### Screening films that contain mercury for a target electron affinity

We search 11 films that contain mercury for an electron affinity of 4.77 eV, allowing 0.05 eV. The candidates are calculated one after another with PBEsol, using VASP 6.6.1.

The table below lists the band gap of every candidate, taken from earlier calculations.

```
candidate         crystal structure                    film  band gap (eV)
HgSe(10-10)                wurtzite                  11.3 Å          0.273
Mg3HgTe3S(11-20)               P3m1                   6.7 Å          1.892
CdHgTeS(11-20)                    –  8 Å, Te at the surface          1.404
Hg2AsI(11-20)                   R3m                   6.7 Å          1.574
Hg2SeS(110)                       –   9 Å, S at the surface          0.555
Hg5Te3Se2(11-20)                R3m                   6.8 Å          0.679
Cd2Hg3Te4Se(100)               Imm2                   4.6 Å          1.480
Hg3SeS2(100)                  I-4m2                   8.4 Å          0.623
Mg2ZnHg2Te5(010)                 Cm                   4.5 Å          1.932
MgHg4Te5(100)                 I-4m2                   6.9 Å          0.763
HgZnTe2(11-20)                 P3m1                   8.9 Å          1.300
```

In films that contain mercury, as earlier results show, the electron affinity is mostly smaller where the band gap is larger. This points to which candidate to take.

The first candidate is MgHg4Te5(100), with an electron affinity of 4.15 eV.

The value falls short of the target, which points to a crystal with a smaller band gap. HgSe(10-10) has 0.273 eV, and its calculation gives 4.99 eV.

A linear estimate based on the last two results points to a band gap of about 0.401 eV. We take Hg2SeS(110), whose band gap of 0.555 eV is closest among those left, and get 4.96 eV.

The result is above the target. We therefore turn to a crystal with a larger band gap, namely Hg5Te3Se2(11-20) (0.679 eV), and obtain 4.37 eV.

From a straight line through the two latest results, we expect the target near a band gap of 0.595 eV. The nearest remaining candidate is Hg3SeS2(100), with 0.623 eV, which gives 4.79 eV.

This meets the target: Hg3SeS2(100) gives 4.79 eV, close enough to 4.77 eV.